This search looks among 10 crystals of space group R3 for a maximum zone-centre phonon frequency without LO shift of 335.4 cm⁻¹, within 10.0 cm⁻¹, calculating one candidate at a time with SevenNet-l3i5 in SevenNet.

The table below lists the volume per atom of each candidate, taken from earlier calculations.

```
candidate   volume per atom (Å³)
LuGaIn2O6                   12.5
Ti2RuBiO6                   11.7
Cd2GeSnO6                   11.9
HfTiGaCuO6                  11.0
HfZn2GeO6                   10.9
Al2GaInSe6                  22.9
Mg2GeSnS6                   20.5
Li2NbBiO6                   12.4
ScIn3O6                     12.9
Mg5ZnO6                     12.3
```

Among crystals of space group R3, a larger volume per atom has mostly gone with a lower maximum zone-centre phonon frequency without LO shift in earlier results. The search uses this as a guide.

1. The first candidate is Ti2RuBiO6, with a maximum zone-centre phonon frequency without LO shift of 561.0 cm⁻¹.
2. Since the result is too high, Al2GaInSe6 is chosen for its larger volume per atom (22.9 Å³). It gives 268.8 cm⁻¹.
3. A straight line through the last two results puts the target at a volume per atom of about 20.3 Å³. Of those left, Mg2GeSnS6 comes nearest (20.5 Å³), and it gives 331.9 cm⁻¹.

The search is complete, since this crystal's result is within the tolerance.